Which of 14 crystals that contain zinc has a band gap of 1.8 eV, within 0.2 eV? We calculate the band gap one candidate at a time with HSE06 in the unnamed plane-wave code. We relax the crystal structures with r2SCAN before these calculations. For each candidate we already know the mean atomic mass, as listed below.

| candidate | mean atomic mass (u) |
|---|---|
| ZnAlNO (Pmc2_1) | 30.6 |
| Zn2Si2As3P (C2) | 55.3 |
| ZnCdO2 (R3m) | 52.4 |
| Zn3P2 (Ia-3) | 51.6 |
| ZnCd5Se6 (P3m1) | 91.8 |
| ScZnAlO4 (Imma) | 28.8 |
| Zn3Ru (I4/mmm) | 74.3 |
| ZnS (P6_3mc) | 48.7 |
| ZnCdTe2 (Pmn2_1) | 108.2 |
| Zn2HgTe3 (I2_12_12_1) | 119.0 |
| KZnF3 (cubic perovskite) | 32.3 |
| Mg5ZnO6 (Amm2) | 23.6 |
| ZnTlF3 (cubic perovskite) | 65.4 |
| ZnSiO3 (Imm2) | 28.3 |

For crystals that contain zinc, earlier results link a higher mean atomic mass to a smaller band gap in most cases, and we pick candidates accordingly.

1. First comes ZnAlNO, with a result of 3.4 eV.
2. Too high, so we pick Zn2Si2As3P, with a higher mean atomic mass of 55.3 u, and get 1.8 eV.

This is the crystal we look for, and no further candidates are needed.